Calculations with PBEsol in VASP determine at which biaxial strain in the (110) plane the volume per atom of CeMo2Si2C (P4/mmm) comes to 15.538 Å³ within 0.010 Å³. The available settings are limited to 0, +0.5, +1 and +1.5 %.

A first run at 0 % gives a value of 15.449 Å³. The current value is too low. Since stretching a crystal usually gives it more volume, the next run uses +1 % and gives 15.629 Å³.

A linear estimate from the last two runs places the target near +0.49 %. We run the closest available setting, +0.5 %, and obtain 15.536 Å³. The result meets the target of 15.538 Å³ within the tolerance, so the search stops after three runs.